The target is a density of 3.65 g/cm³ ± 0.06 g/cm³ for Li2GeS3 (Cc). The share of S replaced by Se is varied, and each setting is evaluated with PBE in GPAW. Of all conceivable settings, runs are possible only at 0, 33.3, 66.7, 83.3 and 100 %.

The first run, at 66.7 %, gave 3.32 g/cm³. Being below the target, this value calls for a second run to show which way to go. At 33.3 %, 2.89 g/cm³ was obtained.

From a straight line through the last two points, the target is expected at approximately 92 %, so the nearest available setting, 100 %, was used next, giving 3.66 g/cm³. This is within the tolerance of the target, and the search was ended after three runs.